# Matching a target formation energy within a set of crystals of space group C2/m

The task: find, among 9 crystals of space group C2/m, one with a formation energy of −1.4108 eV/atom, to within 0.0600 eV/atom. Each candidate is calculated separately with LDA in VASP.

The table lists the mean nearest-neighbour distance for each candidate. These values come from earlier calculations.

| candidate | mean nearest-neighbour distance (Å) |
|---|---|
| Ir3RuO8 | 1.941 |
| CsYAl8 | 2.738 |
| Ge3Sn | 2.495 |
| Al5Ga2 | 2.777 |
| Hf2SiGeO8 | 1.857 |
| Ni3Sn4 | 2.548 |
| YSc3In2N6 | 2.246 |
| Ni2PdPtO4 | 1.917 |
| NbMo7 | 2.702 |

Earlier results for crystals of space group C2/m show that a larger mean nearest-neighbour distance mostly goes with a higher formation energy. This guides the choice.

The search begins with Al5Ga2, which gives 0.0127 eV/atom. Since the result is too high, we choose a crystal with a smaller mean nearest-neighbour distance. This is YSc3In2N6, at 2.246 Å. Its result is −1.4435 eV/atom. That matches the target. The search stops here.